**Picking one of the crystals of space group R3 that contain phosphorus by its minimum optical phonon frequency**

Question: which of 9 crystals of space group R3 that contain phosphorus reaches a minimum optical phonon frequency of 77.2 cm⁻¹, within 2.0 cm⁻¹? Candidates are taken one by one and calculated with GFN1-xTB in tblite 0.8.0.

We already have the mean atomic mass for all candidates, as listed here.

```
candidate   mean atomic mass (u)
AlGa5As4P2                    61
AlGa7As6P2                    64
Al7As6P                       48
In8AsP7                       76
Al6AsP5                       33
In7As6P                       92
B6PN5                         14
Al8AsP7                       32
In6AsP5                       77
```

To choose among the candidates, we use what earlier results show for crystals of space group R3 that contain phosphorus: a higher mean atomic mass mostly comes with a lower minimum optical phonon frequency.

1. We start with Al6AsP5. Its minimum optical phonon frequency comes out as 83.7 cm⁻¹.
2. The result is too high. We move to a crystal with a higher mean atomic mass, Al7As6P (48 u), which gives 76.5 cm⁻¹.

The result is within the tolerance. This is the crystal we were searching for.